The goal is a minimum direct gap of 1.345 eV, within 0.090 eV, and the candidates are 10 crystals that contain tin. Calculations with PBE in VASP are done for one candidate at a time.

From earlier calculations, the formation energy is already known for each candidate. The values are as follows.

```
candidate   structure  formation energy (eV/atom)
Zr2PtSnS8        C2/m                       −0.90
Si2Ge3Sn           Cc                        0.05
GaInSn2O6          R3                       −1.44
Ca2ZrSnO6        Amm2                       −2.66
Tl2CdSnTe4      I-42m                       −0.31
Rb2SnBr6        Fm-3m                       −1.31
MgSnP2          I-42d                       −0.33
HfSnO4           C2/m                       −2.58
Si10GeSn           Cm                        0.06
Pt2Sn2SeS7         Cm                       −0.38
```

Since earlier results for crystals that contain tin mostly pair a higher formation energy with a smaller minimum direct gap, the formation energy of each candidate serves as a guide to its minimum direct gap. The first candidate is GaInSn2O6, and its minimum direct gap comes out at 1.489 eV. This is too high, so the next candidate has a higher formation energy: Rb2SnBr6, whose formation energy is −1.31 eV/atom. It gives 1.309 eV. The result lies within the tolerance, which makes this the crystal the search set out to find.